At which thickness of a film with (100) faces does the electron affinity of MgZnO2 (Pmn2_1) reach 3.46 eV, within 0.01 eV? We answer this with PBE calculations in VASP 6.6.1. We can only run the calculation at the following settings: 5, 6.6, 8.3 and 9.9 Å.

Our first calculation is at 6.6 Å. It gives 3.57 eV. Since the result is too high and one run gives no direction, we add a run at 8.3 Å. It gives 3.61 eV. That moved us away from the target. The next run is at 5 Å, on the other side, and gives 3.47 eV. That is within the tolerance, and the search ends here.

The table below lists every run described above, in the order in which it was made.

| thickness (Å) | electron affinity (eV) |
|---|---|
| 6.6 | 3.57 |
| 8.3 | 3.61 |
| 5 | 3.47 |